The question is which of 14 crystals of space group Cm has a minimum direct gap of 1.85 eV, within 0.10 eV. The minimum direct gap is calculated with PBE in GPAW 26.7.0 with local orbitals, one candidate at a time. Structural relaxation was done separately, with PBEsol, prior to the calculations reported here. What is known beforehand is the mean atomic mass of each candidate, as given below.

| candidate | mean atomic mass (u) |
|---|---|
| AlGa3O6 | 33.2 |
| Sc2TiSiO7 | 25.3 |
| Zn4TeSe3 | 78.3 |
| Mg4TeSe3 | 57.7 |
| Cd2TeSe | 107.8 |
| B4Sb3P | 54.9 |
| Al3Ga2As2P3 | 46.3 |
| Sc2Ge2Te3Se2 | 86.2 |
| Ga3InO6 | 42.0 |
| Si11Sn | 35.6 |
| AlGaO3 | 28.9 |
| MgZn5O6 | 37.3 |
| Al4Sb3P | 63.0 |
| Ge2Bi2Te3Se2 | 122.7 |

Earlier results for crystals of space group Cm point to a tendency for the minimum direct gap to be smaller when the mean atomic mass is higher, and the search makes use of this. The calculation for Sc2Ge2Te3Se2, the first candidate, yields a minimum direct gap of 0.90 eV. Since the result lies below the target, the next candidate should have a lower mean atomic mass. The crystal Al4Sb3P, with 63.0 u, gives 0.46 eV. Contrary to the rule of thumb, Al4Sb3P took the result further from the target, which shows that the mean atomic mass does not decide the matter alone. The search goes on. As the result is too low, the search moves to a lower mean atomic mass and takes Sc2TiSiO7 (25.3 u), which comes out at 4.09 eV. By a linear estimate from the last two results, the target corresponds to a mean atomic mass near 48.6 u. The closest remaining candidate is Al3Ga2As2P3 (46.3 u), which yields 1.80 eV. The value is close enough to the target of 1.85 eV, so the search ends with this crystal.